A step-by-step screen of crystals that contain selenium for a wanted minimum direct gap

Our question is which of 12 crystals that contain selenium has a minimum direct gap of 3.62 eV, allowing a tolerance of 0.10 eV. We calculate the minimum direct gap with PBEsol in CP2K, one candidate after another. The geometry of each crystal was taken from a previous relaxation, which used r2SCAN as its method. Before calculating anything, we collect the known mean atomic mass of every candidate in a table.

```
candidate,structure,mean atomic mass (u)
KSeCN,Pbcm,36.0
Rb2Pd3Se4,Fddd,89.6
Zn2CdSe3,Cmc2_1,80.0
NaLiTa2Se6,Amm2,86.6
CdHg5Se6,P1,132.4
KPH2SeO3,Cm,24.9
Zn3Se2S,Cmc2_1,64.4
ZnSe,P6_3mc,72.2
MgCd6Te6Se,Cm,110.2
CuBSe2,I-42d,58.1
LaInSe3,Pnma,98.1
MgZnCd2Se4,Amm2,78.8
```

Earlier work on crystals that contain selenium shows a trend that helps here, since a higher mean atomic mass tends to come with a smaller minimum direct gap. Following this trend, we can pick the next candidate more sensibly.

A first calculation for CdHg5Se6 gives 0.81 eV. Since the result is too low, the next candidate should have a lower mean atomic mass. CuBSe2, at 58.1 u, gives 1.29 eV. This is too low, so we next try a crystal with a lower mean atomic mass: KPH2SeO3, whose mean atomic mass is 24.9 u. It gives 3.89 eV. A linear estimate from the last two results gives a mean atomic mass of about 28.3 u. The closest remaining candidate is KSeCN, at 36.0 u. The result is 3.61 eV. With this result we have found the crystal we were after, and no further calculations are needed. In total, the search for 3.62 eV took four runs.